The question addressed here is which thickness of a film with (11-20) faces gives MgGeN2 (P3m1) a minimum direct gap of 0.578 eV, to within 0.030 eV. Runs are carried out with PBEsol in the unnamed plane-wave code. The set of permitted settings is limited to 6.4, 9.6, 12.8 and 16 Å, and any run must use one of these.

Run one is made at 9.6 Å and gives 0.836 eV. The value is too high. With only one point there is no indication of direction, so a second run follows at 6.4 Å, giving 1.115 eV. The step took the value away from the target, and so 16 Å, on the other side, is tried next. It gives 0.591 eV. This falls within tolerance, so the search is complete after three runs.